This section determines the biaxial strain in the (001) plane that gives ZrHf2TiO8 (P-42m) a density of 8.260 g/cm³, within 0.010 g/cm³, from PET-OMAD-S calculations in UPET. The available settings are limited to -1.5, -1, -0.5 and 0 %.

Our starting point is 0 %, with a result of 8.144 g/cm³. The current value is too low. Since stretching a crystal usually lowers its density, the next run uses -0.5 % and gives 8.192 g/cm³. From a straight line through the two most recent runs, the target lies at roughly -1.21 %. At -1 %, the closest available setting, we find 8.239 g/cm³. The value moves toward the target but does not reach it. We go further, to -1.5 %, and obtain 8.289 g/cm³. None of the available settings gives a result within the tolerance. The results for the neighbours -1.5 % and -1 % enclose the target of 8.260 g/cm³, and -1 % lies nearest with 8.239 g/cm³. Interpolating linearly between them gives roughly -1.21 % for the target.

All runs from the procedure above appear in the following table in the order we carried them out.

| strain (%) | density (g/cm³) |
|---|---|
| 0 | 8.144 |
| -0.5 | 8.192 |
| -1 | 8.239 |
| -1.5 | 8.289 |